Task: among 11 crystals of space group P-6m2, find one whose Fermi velocity is 2.99 ×10⁵ m/s, within 0.20 ×10⁵ m/s. Candidates are computed one after another. We use LDA in VASP. The mean atomic mass is known for all candidates. The table gives it.

```
candidate  mean atomic mass (u)
TaVC2                      64.0
OsBC                       71.0
Cu2PdSn                    88.1
TiMoN2                     43.0
HfTiN2                     63.6
MnFe3                      55.6
Ti2SiGe                    49.1
SnPbSb2                   142.4
TiNbN2                     42.2
NbVN2                      43.0
SnPbP2                     97.0
```

The choice rests on earlier results for crystals of space group P-6m2. There, a higher mean atomic mass mostly comes with a higher Fermi velocity.

First candidate: TiMoN2, with a Fermi velocity of 2.77 ×10⁵ m/s. The value is too low. We choose Ti2SiGe, whose mean atomic mass is higher, at 49.1 u. It returns 3.00 ×10⁵ m/s. This matches the target of 2.99 ×10⁵ m/s. The crystal sought is found after two runs.